This section looks for the share of P replaced by N at which the mean nearest-neighbour distance of TaNbP2 (Imm2) comes to 2.258 Å (to within 0.010 Å). The calculations use PBEsol in VASP. Calculations can be run only at the following settings: 0, 25, 50, 75 and 100 %.

A first calculation at 25 % yields 2.409 Å. The value is too high. A single run cannot tell us in which direction to move, so we try 75 % next, which gives 2.258 Å. This is within the tolerance of the target, and the search is complete.